## The band gap as a search criterion across crystals that contain fluorine

We search 15 crystals that contain fluorine for a band gap of 1.36 eV. The tolerance is 0.20 eV. Candidates are calculated one after the other with PBEsol in GPAW.

The table lists the formation energy of each candidate, taken from earlier calculations.

```
candidate                  formation energy (eV/atom)
CsHfF3 (cubic perovskite)                      -2.357
AgAsF4 (Cmmm)                                  -1.536
Rb2MnF6 (Fm-3m)                                -2.686
K2MnF4 (I4/mmm)                                -2.545
AlGa3F12 (Im-3m)                               -2.798
CuAsF4 (Cmmm)                                  -1.499
Rb2CuBiF6 (P4/mmm)                             -2.167
Sr2YTaF12 (C222)                               -3.737
LuScF6 (P-3m1)                                 -3.909
Rb2HgBiF6 (Fm-3m)                              -2.170
Na2BrF (P4/mmm)                                -1.989
BaReF6 (R-3m)                                  -2.770
CuF (I4/mmm)                                   -0.773
TaSF2 (P4/mmm)                                 -2.003
HfVF6 (Fm-3m)                                  -3.249
```

In earlier results for crystals that contain fluorine, a smaller band gap mostly comes with a higher formation energy. Candidates are chosen with this in mind.

A first calculation, for CuF, gives 0.00 eV.

Since this is too low, a crystal with a lower formation energy is taken next: AgAsF4, with a formation energy of -1.536 eV/atom, which gives 1.33 eV.

The tolerance is met. The search is complete after two runs.